We want to find the biaxial strain in the (11-20) plane at which InGaZnO4 (R3m) has a band gap of 1.793 eV, with a tolerance of 0.010 eV. To do this, we run r2SCAN+D4 calculations in VASP at several settings. The structures themselves come from an earlier relaxation with r2SCAN, not from the method used for the properties. Keep in mind that the search is limited to the settings -3, -1.5, 0, +1.5 and +3 %, because runs can only be carried out at these.

A first run at 0 % returns 1.721 eV. The value is too low so far. Since one result says nothing about the direction, we try a second setting, -3 %, and obtain 1.796 eV. The value is within the tolerance, which completes the search after two runs.